### Matching a required band gap within crystals of space group I-4

The task is to find, among 11 crystals of space group I-4, one whose band gap equals 2.078 eV within 0.060 eV. Each candidate is calculated in turn with FLEUR at the PBEsol level. All crystal structures had first been relaxed with r2SCAN before the values were calculated.

Each candidate is listed with its mean atomic mass, which is known beforehand.

\begin{tabular}{lr}
\hline
candidate & mean atomic mass (u) \\
\hline
Si2Ge4SnPb & 84 \\
ZnCu2GeS4 & 49 \\
AlGaTe5 & 105 \\
CaMgAlAgS4 & 41 \\
In4SeC2S & 74 \\
Hg5Te4Se & 159 \\
MgHgPb2As4 & 117 \\
BeCdGe2As4 & 71 \\
Mg2GeSnP4 & 45 \\
GaAuSiSe4 & 87 \\
CdAgAuSiS4 & 72 \\
\hline
\end{tabular}

Earlier results for crystals of space group I-4 show that a higher mean atomic mass mostly goes with a smaller band gap. This is used to guide the choice of candidates.

For In4SeC2S, the first candidate, a band gap of 0.411 eV is calculated. The value falls short of the target. Next, Mg2GeSnP4 is chosen for its lower mean atomic mass (45 u), and 1.490 eV is obtained. Too low a value calls for a lower mean atomic mass, and CaMgAlAgS4, with 41 u, is calculated next, yielding 2.084 eV. This crystal is accordingly taken as the one that was looked for, and no further crystals are examined.